## Screening crystals that contain germanium by transverse speed of sound

The search looks among 10 crystals that contain germanium for one with a transverse speed of sound of 4.577 km/s ± 0.100 km/s. Candidates are calculated one by one with r2SCAN in the unnamed code.

Known values of mean atomic mass for all candidates:

```
candidate,structure,mean atomic mass (u)
Ge7C,Pmn2_1,65.1
Si13Ge,R3,31.3
Ti2InGe,P6_3/mmc,70.8
Si3Ge,C2/m,39.2
GeC7,P-43m,19.6
GeSn,zinc blende,95.7
TaWGe,I4mm,145.8
Mn2CdReGe2,Cccm,92.3
VMoSiGe3,Cm,65.5
VMoSi2Ge2,Aem2,58.1
```

Within crystals that contain germanium, earlier results link a higher mean atomic mass to a lower transverse speed of sound in most cases. Candidates are chosen with this in mind.

1. The search begins with VMoSiGe3, which gives 4.283 km/s.
2. To bring the value up, VMoSi2Ge2 is chosen for its lower mean atomic mass of 58.1 u. It yields 4.603 km/s.

This value matches the target of 4.577 km/s within the tolerance, so the search ends with this crystal.